Ru (hcp): mean nearest-neighbour distance controlled by pressure

We sought the pressure at which the mean nearest-neighbour distance of Ru (hcp) reaches 2.662 Å within 0.002 Å, using MACE-MPA-0 calculations in MACE 0.3.16. Calculations are available only at the following settings: 0, 4, 8, 12 and 16 GPa.

The first setting, 8 GPa, gives a value of 2.647 Å. Because pressure usually brings the atoms closer together, a value that is too low indicates on which side the target lies. The next run was therefore made at 0 GPa and yielded 2.666 Å. Because the target lies between the values at 0 GPa and 8 GPa, an intermediate setting, 4 GPa, was tried. It gives 2.656 Å. Between the neighbouring settings 0 GPa and 4 GPa, the computed values enclose the target of 2.662 Å, yet both lie outside the tolerance. The best available result is therefore that of 0 GPa, 2.666 Å. On linear interpolation, the target would be reached at approximately 1.6 GPa.